Finding the pressure that gives BN (wurtzite) a chosen volume per atom

At what pressure does the volume per atom of BN (wurtzite) come to 5.60 Å³, give or take 0.02 Å³? This search answers the question with PBE calculations run in the unnamed plane-wave code. Runs are available at -2, -1, 0, 0.9, 2.1, 4.5, 9, 15, 22.5 and 30 GPa and at no other settings.

A first calculation at 0 GPa returns 5.97 Å³. The value obtained so far is too high. Since pressure lowers the volume per atom, the next run uses 0.9 GPa, which gives 5.95 Å³. Fitting a straight line through the last two runs, we expect the target near 16.65 GPa. The closest setting available is 15 GPa, and there the result is 5.75 Å³. A straight line through the last two runs reaches the target at about 25.58 GPa. The nearest available setting is 22.5 GPa, which gives 5.65 Å³. The last step went the right way but not far enough, so the next run is at 30 GPa, further on. It gives 5.56 Å³. We therefore have to stop without a setting that meets the target. The results for 22.5 GPa and 30 GPa bracket the target of 5.60 Å³, but both miss the tolerance. 30 GPa comes closest, giving 5.56 Å³. A straight line between the two results crosses the target at about 26.67 GPa.